At which share of Se replaced by S does the lattice parameter a of VCu3Se4 (P-43m) come to 5.34 Å, within 0.01 Å? We answer this with AM05 calculations in VASP 6.6.1. Only the settings 0, 25, 50, 75 and 100 % are available for runs.

The first run, at 0 %, gives 5.55 Å.

Since the first run, at an extreme setting, came out too high, settings on only one side are left. Next: 50 %, giving 5.44 Å.

The last two runs, joined by a straight line, point to about 95 %. The nearest setting available is 100 %, which gives 5.35 Å.

The result meets the target of 5.34 Å within tolerance, and the search is complete.

Runs to date, in order of execution:

| share replaced (%) | a (Å) |
|---|---|
| 0 | 5.55 |
| 50 | 5.44 |
| 100 | 5.35 |